To find which of 11 films with (010) faces has a net spin moment per atom of 0.14 μB, within 0.03 μB, we run r2SCAN calculations in VASP 6.6.1 on one candidate at a time. Before these calculations, the structures had been relaxed with a different method, PBEsol.

Here is the density of states near the Fermi level of each candidate, as found in earlier calculations.

```
candidate        crystal structure                    film  DOS within 0.2 eV of the Fermi level (states/eV per atom)
NiPt2Ir(010)                     –  8 Å, Ni at the surface                                                      1.233
V2CoSe4(010)                  C2/m                   5.0 Å                                                      0.291
Zr2Ti2CrN5(010)               Immm                   8.7 Å                                                      0.309
CoNiCu(010)                   Imm2                   8.8 Å                                                      0.795
Zr2VCN2(010)                  Imm2                   6.7 Å                                                      0.221
VGeSn(010)                    Fdd2                   4.5 Å                                                      0.655
TiNbO4(010)                   Pnc2                   7.0 Å                                                      0.240
NbMnP(010)                    Pnma                   5.4 Å                                                      0.719
VMo2Si5Ge(010)                  Cm                   6.8 Å                                                      0.473
Fe2Co2NiPt(010)               Amm2                   3.6 Å                                                      0.813
CoPt2Ir(010)                     –  8 Å, Co at the surface                                                      1.026
```

In earlier results for films with (010) faces, the net spin moment per atom mostly rises with the density of states near the Fermi level, so a higher density of states near the Fermi level points to a larger net spin moment per atom. This guides our choice.

We start with CoNiCu(010). Its net spin moment per atom comes out as 0.85 μB. Since the value is too high, the next candidate has a lower density of states near the Fermi level: Zr2Ti2CrN5(010) with 0.309 states/eV per atom, giving 0.29 μB. That is too high, so the next crystal should have a lower density of states near the Fermi level: Zr2VCN2(010), with 0.221 states/eV per atom. It gives 0.10 μB. The last two results give a linear estimate of about 0.240 states/eV per atom for the density of states near the Fermi level. Of the remaining crystals, TiNbO4(010), at 0.240 states/eV per atom, is nearest, and it gives 0.16 μB. So this is the crystal we wanted, found after four runs.